## Screening crystals of 5 elements for a target volume per atom

This search targets a volume per atom of 14.648 Å³, within 0.500 Å³, among 11 crystals of 5 elements. Each candidate is calculated separately with PBE+D3(BJ) in VASP. The table lists each candidate with its known mean atomic mass.

| candidate | mean atomic mass (u) |
|---|---|
| PtSnTe2SeS (P3m1) | 113.34 |
| NbWMo2Se5S3 (Pm) | 79.97 |
| Ga3In5Te2Se2S4 (P3m1) | 82.79 |
| Bi2Sb2TeSe3S2 (Pm) | 109.01 |
| AlIn4SbAs2P2 (C2) | 81.98 |
| HfTiBrN2Cl (Pm) | 61.62 |
| AlGaIn2TeSe3 (Cm) | 86.36 |
| Sc2SbAsTe2Se4 (Pm) | 85.77 |
| TiNbW2Se4S4 (P-6m2) | 79.38 |
| Al2B2AsPN2 (P-6m2) | 26.19 |
| AlGaB2As2N2 (Pmm2) | 37.02 |

The choice of the next candidate follows a trend seen in earlier results for crystals of 5 elements: a higher mean atomic mass mostly accompanies a larger volume per atom.

The first candidate is PtSnTe2SeS, with a volume per atom of 23.708 Å³. The result exceeds the target. We turn to HfTiBrN2Cl, whose mean atomic mass is lower at 61.62 u, and obtain 18.748 Å³. Too high: the next candidate needs a lower mean atomic mass. AlGaB2As2N2, at 37.02 u, yields 15.346 Å³. From a straight line through the latest two points, the target corresponds to a mean atomic mass of about 31.97 u. We calculate Al2B2AsPN2 (26.19 u), the closest match, and obtain 14.508 Å³. This crystal meets the target of 14.648 Å³ within the tolerance, so the search stops here.